Using BLYP+D4 in VASP, we calculate the volume per atom of one candidate at a time, looking among 12 crystals that contain boron for one that gives 9.14 Å³ within 0.20 Å³. The table below gives the mean atomic mass of each candidate, which we know beforehand.

```
candidate    structure  mean atomic mass (u)
ZrB2            P6/mmm                  37.6
TiB2            P6/mmm                  23.2
BAs        zinc blende                  42.9
MgB2            P6/mmm                  15.3
BAs             P4/mmm                  42.9
BP         zinc blende                  20.9
BPO4               I-4                  17.6
ZrB          rock salt                  51.0
BN                 R3m                  12.4
BN            P6_3/mmc                  12.4
MgB          CsCl type                  17.6
BN            wurtzite                  12.4
```

Earlier results for crystals that contain boron show that those with a higher mean atomic mass mostly have a larger volume per atom. We can use this to guide our choice.

Our first calculation is for BN (P6_3/mmc), with a result of 8.57 Å³. To bring the value up toward the target, we try MgB2, with a higher mean atomic mass of 15.3 u. The result is 9.19 Å³. We are now close enough to the target of 9.14 Å³, and this crystal is the one we wanted.